Among 13 crystals of space group Pmmm, which one has a transverse speed of sound of 2.39 km/s, within 0.07 km/s? To answer this, we calculate the transverse speed of sound with PET-OMat-S in UPET, one candidate after another. The table below gives the volume per atom of each candidate, taken from earlier calculations.

| candidate | volume per atom (Å³) |
|---|---|
| ZnNi2Re | 12.57 |
| TaCoSi2 | 13.32 |
| TiTaPtRu | 15.75 |
| FePdPt2 | 14.22 |
| YSc2AlN4 | 11.65 |
| LiLaPbP2 | 22.24 |
| Nd2Zn3Tl3 | 24.58 |
| FePd3 | 14.65 |
| CoNiPdRu | 12.83 |
| MnCoNi2Pd2Pt2 | 13.64 |
| Co2NiPt | 12.21 |
| Zr3Hf | 23.02 |
| Hf3VO8 | 10.49 |

We draw on earlier results for crystals of space group Pmmm. In these, a larger volume per atom usually comes with a lower transverse speed of sound. The search is guided accordingly. We begin with Co2NiPt. The result is 2.74 km/s. The result lies above the target. We therefore turn to a crystal with a larger volume per atom: FePdPt2, at 14.22 Å³. Its value is 2.39 km/s. With this result the target is met. The search ends here.